### Which strain along [0001] under uniaxial stress brings CoNiSi4 (R-3m) to the target transverse strain?

The aim is to find the strain along [0001] under uniaxial stress at which CoNiSi4 (R-3m) reaches a transverse strain of -0.150 %, to within 0.040 %. We use PBEsol calculations, run in VASP. Calculations are only available at the following settings: -1.5, -0.75, +0.75 and +1.5 %.

At +1.5 %, the first run gives -0.337 %.

With the value too low at this point, the physics helps: a crystal that is stretched in one direction usually shrinks across it. Following that, the next setting is -0.75 %, which gave 0.182 %.

A linear estimate based on the last two runs gives about +0.69 %. The closest available choice is +0.75 %, which yields -0.170 %.

That is inside the tolerance for a target of -0.150 %, so we stop after three runs.